The aim is a maximum zone-centre vibration frequency of 241.70 cm⁻¹ for Ir (fcc), within 2.00 cm⁻¹, and the setting to vary is the share of Ir replaced by Rh. Each run is a PBEsol calculation in Quantum ESPRESSO 7.5. My calculations are limited to the following settings: 0, 25, 50, 75 and 100 %.

Starting at 75 %, I find 234.26 cm⁻¹.
The value is too low. With only one run I cannot yet tell in which direction to move, so I make a second run at 25 %, which gives 216.40 cm⁻¹.
If the value changed linearly, the target would be reached at about 96 %. The closest available setting is 100 %. It gives 240.75 cm⁻¹.
This is close enough to the target of 241.70 cm⁻¹, and the search ends after three runs.